Using the unnamed code with PBEsol, runs for Ce2BeAs2Te (P-6m2) at different values of pressure are made until the change in volume per atom comes within 0.400 % of -8.573 %. Runs can be done at 1.5, 3, 4.5 and 6 GPa only.

Starting point 1.5 GPa yields -3.210 %.

With the starting run at the edge of the range and its value too high, all remaining candidates lie on one side. Result for 4.5 GPa: -8.549 %.

Done after two runs: 4.5 GPa gives -8.549 %, close enough to -8.573 %.